## Target mean nearest-neighbour distance among crystals of space group Amm2

Using PET-OMat-S in UPET 0.3.1, I calculate the mean nearest-neighbour distance of 12 crystals of space group Amm2 one at a time until one gives 2.514 Å within 0.020 Å.

I already have the mean atomic mass for every candidate, as listed here.

| candidate | mean atomic mass (u) |
|---|---|
| NiCu2Sn | 76.1 |
| BaTiO3 | 46.6 |
| VCrB2 | 31.1 |
| VWB2 | 64.1 |
| Mn3Pt2Re3 | 139.2 |
| VMoB2 | 42.1 |
| Al4CoNiPt2 | 77.0 |
| Co2Ni2Pd3Pt | 93.7 |
| BaSn2PbO6 | 67.8 |
| TiNbAl3NiRu4 | 68.5 |
| TiAl4Ni | 35.7 |
| Ge5Sn3 | 89.9 |

I chose candidates with this in mind: among crystals of space group Amm2, earlier results show that the mean nearest-neighbour distance is mostly larger where the mean atomic mass is higher. For VMoB2, the first candidate, I get 2.051 Å. The result is too low. I move to a higher mean atomic mass and try Co2Ni2Pd3Pt (93.7 u), which gives 2.624 Å. Drawing a straight line through the last two results, I expect the target at a mean atomic mass of about 83.8 u. Ge5Sn3, with 89.9 u, is nearest and gives 2.596 Å. That is too high, so I take a crystal with a lower mean atomic mass next: Al4CoNiPt2, with 77.0 u. It gives 2.526 Å. This is the crystal I was looking for.